# Finding a crystal with the wanted minimum direct gap among crystals of space group P-4m2

This page records a search among 9 crystals of space group P-4m2 for a minimum direct gap of 3.3 eV (tolerance 0.1 eV). Calculations were done one by one with SCAN in VASP 6.6.1.

From earlier calculations I have the mean nearest-neighbour distance for every candidate:

```
candidate	mean nearest-neighbour distance (Å)
GaAlAs2	2.453
GaAlSb2	2.660
Ga3InP4	2.389
Ga2SbP	2.467
MgZnS2	2.366
GaAlP2	2.363
Al3GaSb4	2.666
GaAlN2	1.902
Ga3InN4	1.981
```

Earlier results for crystals of space group P-4m2 show that those with a larger mean nearest-neighbour distance mostly have a smaller minimum direct gap. I used this to guide the choice. For GaAlP2, the first one I calculated, the minimum direct gap is 2.0 eV. Too low. I moved to Ga3InN4, whose mean nearest-neighbour distance is smaller at 1.981 Å, and got 1.2 eV. For Ga3InN4 the value went the wrong way despite its mean nearest-neighbour distance. The rule of thumb does not hold every time, and I carried on. To bring the value up I chose GaAlN2, with a smaller mean nearest-neighbour distance (1.902 Å). It gives 3.3 eV. That is close enough to 3.3 eV, so the search ends with this crystal.